**Finding the crystal among crystals that contain boron with the wanted longitudinal speed of sound**

Among 15 crystals that contain boron, we are looking for a longitudinal speed of sound of 9.98 km/s, within 0.20 km/s, calculating one candidate after another with PET-OMat-S in UPET.

Here is the mean nearest-neighbour distance of every candidate, as found in earlier calculations.

| candidate | structure | mean nearest-neighbour distance (Å) |
|---|---|---|
| AlBPN | P3m1 | 1.78 |
| TiTaVB3 | Imm2 | 2.20 |
| TaVB2 | R-3m | 2.20 |
| CoNiB2 | Amm2 | 1.95 |
| CrCoB8 | C2/m | 1.78 |
| InBPN | R3m | 1.82 |
| Zr2TiMoB8 | Pmmm | 2.02 |
| Nb4BP2N | P-3m1 | 2.34 |
| Cu2B2SeS3 | C2 | 2.05 |
| Ga5BSb5As | Pmm2 | 2.57 |
| InBSb2 | R3m | 2.45 |
| Fe2NiPtB4 | Pm | 1.99 |
| GaBPN | P3m1 | 1.79 |
| NbMnB2 | Amm2 | 2.04 |
| Fe4B3 | C2/c | 1.96 |

For crystals that contain boron, past results suggest that a lower longitudinal speed of sound usually comes with a larger mean nearest-neighbour distance. We pick candidates with that in mind.

Our first calculation, for InBPN, gives 6.48 km/s. Too low. Going to a smaller mean nearest-neighbour distance, we tried AlBPN (1.78 Å) and got 9.94 km/s. This crystal meets the target of 9.98 km/s, which completes the search.